The question here is which of 12 crystals of space group P1 that contain arsenic reaches a Young's modulus of 66 GPa, within 2 GPa. Candidates are calculated one after the other with PET-OMat-S, using UPET 0.3.1. The table below lists the formation energy of each candidate, taken from earlier calculations.

```
candidate       formation energy (eV/atom)
Mg2AsP7                            −0.3052
Al5Ga4In3As12                      −0.3540
Al2Ga4As3P3                        −0.4250
AlIn4SbAs4                         −0.2402
Al7Sb3AsP3                         −0.3715
CdAg2HgAs2S6                       −0.2029
CuAg2HgAs2S6                       −0.1116
In12BiSb2As3P6                     −0.1505
ZnAg2HgAs2S6                       −0.2185
Al4Sb2AsP                          −0.3084
Cd2GeSnAs4                         −0.0551
AlGa10InSb8As4                     −0.1813
```

Within crystals of space group P1 that contain arsenic, previous results show an opposite trend between the two properties: as the formation energy increases, the Young's modulus mostly decreases. The next candidate is chosen with this in mind. For the first candidate, Al7Sb3AsP3, the calculation gives 93 GPa. To bring the result down, the search picks a crystal with a higher formation energy: ZnAg2HgAs2S6 (−0.2185 eV/atom). It gives 40 GPa. By a linear estimate from the last two results, the target corresponds to a formation energy near −0.2936 eV/atom. The closest remaining candidate is Mg2AsP7 (−0.3052 eV/atom), which yields 78 GPa. Too high, so the next choice is AlIn4SbAs4, whose formation energy is higher (−0.2402 eV/atom). The result is 67 GPa. This is the crystal that was looked for, found after four runs.